## A search over crystals of space group P2/m that contain iodine for a set mean nearest-neighbour distance

The task is to find, among 10 crystals of space group P2/m that contain iodine, a crystal whose mean nearest-neighbour distance is 2.6486 Å. A deviation of 0.0200 Å is allowed. The calculations use PET-OMat-S+D3(BJ) in UPET 0.3.1, one crystal after another. For every candidate we already know the mean atomic mass. The table gives it.

\begin{tabular}{lr}
\hline
candidate & mean atomic mass (u) \\
\hline
K8SnPbI12 & 98.25 \\
ScAgI4 & 110.07 \\
MgScSe2I & 70.82 \\
MgGaSe2I & 75.77 \\
MgPb3I8 & 138.43 \\
MgAlSe2I & 67.23 \\
CaCdI4 & 110.01 \\
MgInSe2I & 84.79 \\
GaCuI4 & 106.81 \\
SnPbI4 & 138.92 \\
\hline
\end{tabular}

To choose, we look at earlier results for crystals of space group P2/m that contain iodine. There, a larger mean nearest-neighbour distance mostly goes with a higher mean atomic mass.

1. For K8SnPbI12, the first candidate, we get 3.3451 Å.
2. The value exceeds the target. Next is MgAlSe2I, with a lower mean atomic mass, namely 67.23 u. The calculation gives 2.5950 Å.
3. A linear estimate from the last two results gives a mean atomic mass of about 69.45 u. Among the crystals left, MgScSe2I is nearest, at 70.82 u. There we get 2.6582 Å.

This matches the target of 2.6486 Å, so this crystal is the answer.